Task: among 10 films with (11-20) faces, find one with an electron affinity of 1.380 eV ± 0.090 eV. Candidates are calculated one by one with r2SCAN in the unnamed plane-wave code.

The table below lists the band gap for each candidate, as obtained in earlier calculations.

| candidate | crystal structure | film | band gap (eV) |
|---|---|---|---|
| GaAgBrN(11-20) | R3m | 6.6 Å | 1.12 |
| Ga2CO(11-20) | R3m | 9.9 Å | 0.21 |
| ZnAlPS(11-20) | R3m | 13.4 Å | 2.18 |
| InCuO2(11-20) | R-3m | 6.7 Å | 0.55 |
| ZnInAsTe(11-20) | R3m | 10.7 Å | 1.14 |
| Li2HCl(11-20) | R-3m | 15.0 Å | 4.33 |
| Ga2BSbAs2(11-20) | P3m1 | 7.8 Å | 0.92 |
| Zn2Cd2HgS5(11-20) | R3m | 6.0 Å | 2.24 |
| KBiS2(11-20) | R-3m | 12.3 Å | 2.21 |
| Mg3N2(11-20) | R-3c | 10.8 Å | 0.86 |

For films with (11-20) faces, a larger band gap has mostly been found together with a smaller electron affinity in earlier results. The next candidate was selected on this basis.

1. The first candidate is Ga2BSbAs2(11-20). Its electron affinity comes out as 4.165 eV.
2. To bring the value down, Li2HCl(11-20) is calculated (band gap 4.33 eV, larger): 1.431 eV.

With this result the search ends, since this crystal is the one being looked for.